## Sr3BiAs (Pm-3m): pressure required for a target volume per atom

For Sr3BiAs (Pm-3m), the aim is a volume per atom of 34.7 Å³, within 0.2 Å³, by adjusting the pressure. Each run is calculated with PBEsol in VASP. Runs could be performed at 0, 1.5, 3 and 4.5 GPa and at no other settings.

Starting at 0 GPa, the result is 39.0 Å³. Since pressure lowers the volume per atom and the present value is too high, 1.5 GPa is the natural next setting. It yields 37.3 Å³. The direction was right but the step too small, so 3 GPa is tried next, giving 35.9 Å³. By a linear estimate from the last two runs, the target lies at about 4.3 GPa. The nearest setting, 4.5 GPa, yields 34.7 Å³. This meets the target: at 4.5 GPa the value is 34.7 Å³, after four runs in all.